For Zn2CdSe2S (P3m1), the aim is to find the pressure at which the minimum direct gap becomes 2.219 eV, within 0.005 eV. This was done with HSE06@PBE, using GPAW 26.7.0. The relaxation of the structures was done separately, with PBEsol, before these calculations. Keep in mind that we can run it at 0, 0.5, 1 and 1.5 GPa, and at no other setting.

At 1.5 GPa, the first calculation gave 2.309 eV. The first run was at one end of the available settings, and its result came out too high. That leaves only the settings on one side, so the next run used 0.5 GPa, which gives 2.249 eV. Drawing a straight line through the last two results puts the target at roughly 0.00 GPa. The closest setting I could use was 0 GPa, and it gave 2.219 eV. That meets the target within the tolerance, so there was no need to go further. In all, the search used three runs.